The question was at which biaxial strain in the (001) plane the mean nearest-neighbour distance of CsPbF3 (cubic perovskite) reaches 2.6661 Å, to within 0.0030 Å. I've tried to answer it with PBE calculations in GPAW. The set-up only allows runs at -2, -1, 0, +1 and +2 %, so I can't check any intermediate values.

At 0 %, the starting point, the result was 2.6505 Å. So far the value had come out too low. As stretching a crystal usually moves its atoms apart, the sensible next step was +2 %, and that run gave 2.6653 Å. That falls within the tolerance, so no further runs were needed.